Which of the crystals that contain calcium has the wanted mean nearest-neighbour distance

The target is a mean nearest-neighbour distance of 2.42 Å, within 0.04 Å. There are 12 crystals that contain calcium to choose from. Candidates are calculated one by one, using PBEsol in VASP. The table below shows the known mean atomic mass of each candidate.

| candidate | structure | mean atomic mass (u) |
|---|---|---|
| CaSi2 | Pnma | 32.1 |
| CaCd2 | Imma | 88.3 |
| Ca6HfO8 | Fm-3m | 36.5 |
| CaHg2As2 | I4/mmm | 118.2 |
| BaCaTi2O6 | Pmm2 | 36.9 |
| Rb2Ca2BrCl5 | Cmmm | 50.8 |
| CaTaFe4 | F-43m | 74.1 |
| Ca2SeS | P-4m2 | 47.8 |
| BaCaPI | Pmm2 | 83.8 |
| CaZnTe2 | P-31m | 90.2 |
| SrCaHfSnO6 | F-43m | 52.1 |
| Ca2MgNiO6 | P4/mmm | 25.9 |

Earlier results cover crystals that contain calcium. In them, the mean nearest-neighbour distance is mostly larger where the mean atomic mass is higher. This helps decide which candidate to try.

Start with Ca2MgNiO6. The calculation gives 2.01 Å.

The result is below the target. A crystal with a higher mean atomic mass is needed. Rb2Ca2BrCl5 has a mean atomic mass of 50.8 u, and it gives 2.86 Å.

Draw a straight line through the last two results. It reaches the target near a mean atomic mass of 37.9 u. The closest remaining candidate is BaCaTi2O6, with 36.9 u. Its result is 2.03 Å.

A straight line through the last two results puts the target at a mean atomic mass of about 43.4 u. Among the crystals left, Ca2SeS comes nearest, at 47.8 u. It gives 2.74 Å.

In all, four runs were made. None of them gave the wanted crystal. By the rule that guided the search, its mean atomic mass should be between 36.9 u and 47.8 u. No untried candidate has a mean atomic mass in that range. The closest value, 2.74 Å, was found for Ca2SeS.